Search among crystals of space group Pm-3m for a target maximum atomic spin moment

A crystal with a maximum atomic spin moment of 2.40 μB, within 0.08 μB, is sought among 8 crystals of space group Pm-3m. One candidate at a time is calculated with PBEsol in SIESTA 5.4.2. Previous calculations give the density of states near the Fermi level of all candidates. They are shown in the following table.

```
candidate  DOS within 0.2 eV of the Fermi level (states/eV per atom)
ZnCo3C                                                          0.89
TiCr3N4                                                         0.64
Cr4C3N                                                          0.82
V3CdN                                                           1.21
Mn3PdN                                                          0.74
Co3SnC                                                          0.90
Mn3ZnN                                                          0.78
Mn3AlC                                                          0.74
```

For crystals of space group Pm-3m, earlier results link the density of states near the Fermi level to the maximum atomic spin moment. Those with a higher density of states near the Fermi level mostly have a smaller maximum atomic spin moment. The search makes use of this trend.

Candidate 1 is ZnCo3C. Its maximum atomic spin moment is 0.29 μB.

This result is too low, so the next candidate should have a lower density of states near the Fermi level. It is TiCr3N4, with a density of states near the Fermi level of 0.64 states/eV per atom, and gives 2.43 μB.

The crystal therefore meets the target. No further candidates were examined.